**Adjustment of pressure to set the band gap of LiCl (rock salt)**

At what pressure does the band gap of LiCl (rock salt) equal 7.66 eV to within 0.02 eV? This is determined by r2SCAN calculations in Quantum ESPRESSO 7.5. The geometries were taken from a prior relaxation with PBEsol. The set of permitted settings is restricted to 0, 2, 4 and 6 GPa.

At 0 GPa the calculation yields 7.35 eV. With 2 GPa, the next run gives 7.67 eV. This setting was chosen because the first run, made at the outermost available setting, gave a value below the target, which leaves settings on one side only. The deviation from 7.66 eV is within the tolerance. The search is complete after two runs.